Target for BP (zinc blende): a band gap of 1.900 eV, within 0.007 eV. I vary the pressure and calculate each setting with HSE06@PBE in GPAW. Before these calculations I had relaxed all crystal structures with PBEsol. My calculations are restricted to 0, 5, 10 and 20 GPa, so the answer has to come from those runs.

At 0 GPa the first run gives 1.963 eV.

My first run was at one end of the range of settings, and its value came out too high. That leaves only settings on one side, so I ran 5 GPa next. It gives 1.933 eV.

The linear estimate from the last two runs is about 10.5 GPa. Nearest setting available: 10 GPa. Result: 1.897 eV.

That is within the tolerance, so I stop here after three runs.